### Selecting from crystals that contain vanadium by Young's modulus

Our target is a Young's modulus of 317 GPa, with a tolerance of 10 GPa, somewhere among 11 crystals that contain vanadium. We calculate the candidates one by one with PET-OMat-S in UPET. Earlier calculations have already provided the formation energy of these candidates. They are listed here.

```
candidate         formation energy (eV/atom)
V2CrWN2 (P4mm)                       -0.6653
VMo3N2 (C2/m)                        -0.4513
Ti2VCN2 (Immm)                       -1.2805
Hf2VC3 (C2/m)                        -0.7419
V3Mo2N5 (R-3m)                       -0.6988
V3In3N8 (P-6)                        -0.2289
V2MnCoSb2 (R3m)                      -0.1557
VWN2 (Imm2)                          -0.8217
ZrTi2VSi4 (Cmmm)                     -0.4702
ZrHfVN3 (P3m1)                       -1.5238
VCr5Co4 (P4/mmm)                      0.1236
```

To choose the next candidate, the workflow relies on earlier results for crystals that contain vanadium: in these, a higher formation energy mostly comes with a lower Young's modulus.

The first candidate is Ti2VCN2, and its Young's modulus comes out as 421 GPa.

Since the value is too high, we pick VWN2, whose formation energy is higher at -0.8217 eV/atom. The calculation gives 529 GPa.

With VWN2, the value moved away from the target instead of toward it. The formation energy alone does not decide the outcome, and we continue. Since the value is too high, we pick V2MnCoSb2, whose formation energy is higher at -0.1557 eV/atom. The calculation gives 155 GPa.

Fitting a straight line to the last two results places the target at a formation energy of about -0.4442 eV/atom. VMo3N2, at -0.4513 eV/atom, is the closest of those left, and its result is 319 GPa.

This is the crystal the search was looking for.